For NbSiC2 (P3m1), the strain along [1-100] under uniaxial stress is varied until the uniaxial stress equals 4.5 GPa within 0.4 GPa. Each run uses PBEsol in Quantum ESPRESSO. For this search, runs are limited to -1.5, -0.75, +0.75 and +1.5 %.

Run 1 is made at +0.75 %. Result: 2.2 GPa.

With the result too low, the search turns to the side indicated by physics: more stretching needs more tensile stress. Accordingly, +1.5 % is run next and returns 4.3 GPa.

That lies within the tolerance, so no further run is needed. Total: two runs.